At which thickness of a film with (110) faces does the minimum direct gap of BaTe (rock salt) reach 1.751 eV, within 0.060 eV? We answer this with PBEsol calculations in Quantum ESPRESSO 7.5. Only the settings 4.9, 9.8, 14.7 and 19.7 Å are available, so the search is limited to these values.

Run one is at 4.9 Å. It gives 2.388 eV. The value from the first run, made at the extreme setting, is too high. With only one direction left, we take 14.7 Å next. The result is 1.361 eV. The target lies between the results at 4.9 Å and 14.7 Å, so we run at 9.8 Å, which lies between them. It gives 1.714 eV. This is close enough to 1.751 eV: 1.714 eV at 9.8 Å, found in three runs.